The search is for a crystal among 12 crystals of space group P4/mmm whose Debye temperature is 212.6 K, within 20.0 K. Candidates are calculated one at a time with PET-OMat-S in UPET. From earlier calculations, the mean nearest-neighbour distances of the candidates are as follows.

| candidate | mean nearest-neighbour distance (Å) |
|---|---|
| TaW2Mo | 2.779 |
| HfTiV2C2N2 | 2.078 |
| Mn4Co3Pd | 2.512 |
| Nb3AlCu2 | 2.780 |
| ZrTaC2 | 2.285 |
| InPt5Pb | 2.840 |
| TaRu6W | 2.719 |
| CaSn2Pb | 3.377 |
| HgPt | 2.909 |
| Mn2CdNi | 2.617 |
| InCuAu2 | 2.883 |
| Mn3Fe13 | 2.442 |

Among crystals of space group P4/mmm, a larger mean nearest-neighbour distance has mostly gone together with a lower Debye temperature in earlier results, and the choice of candidates follows this trend. The search starts with HgPt, which gives 173.8 K. Since the value is too low, InPt5Pb is chosen next for its smaller mean nearest-neighbour distance of 2.840 Å. It yields 213.4 K. The value matches 212.6 K within the tolerance, so this is the crystal sought.